A search of crystals of four elements for a specified longitudinal speed of sound

Which of 8 crystals of four elements has a longitudinal speed of sound of 3.80 km/s, within 0.10 km/s? We calculated the longitudinal speed of sound with MACE-MPA-0 in MACE, one candidate at a time. Values of the mean nearest-neighbour distance from earlier calculations are collected for all candidates in the following table.

```
candidate,structure,mean nearest-neighbour distance (Å)
MnFeNi3Pd3,P2/m,2.600
Li4ZnRh2Pb,R3m,2.598
MnFeCoNi2,Pm,2.483
Al4GaInN6,Cm,1.923
Zn4AlInO7,P6_3/mmc,1.981
Al7CoCu4Ir4,Cmm2,2.550
AlGa2Au3O6,C2/m,2.006
Mg3HgTe2S2,P3m1,2.606
```

Earlier results establish a tendency within crystals of four elements: those with a larger mean nearest-neighbour distance mostly have a lower longitudinal speed of sound. The candidates were chosen with this in mind.

The search started with AlGa2Au3O6, whose longitudinal speed of sound comes out as 4.67 km/s. With the value above the target, the search moved to MnFeCoNi2, a crystal with a larger mean nearest-neighbour distance (2.483 Å), which gives 5.55 km/s. The result for MnFeCoNi2 runs counter to the rule of thumb, and the mean nearest-neighbour distance therefore cannot be the only consideration. To lower the result, we selected a crystal with a larger mean nearest-neighbour distance: Mg3HgTe2S2, at 2.606 Å. Its calculation yields 3.77 km/s. This agrees with the target of 3.80 km/s within the tolerance, so this crystal is the one sought, identified after three runs.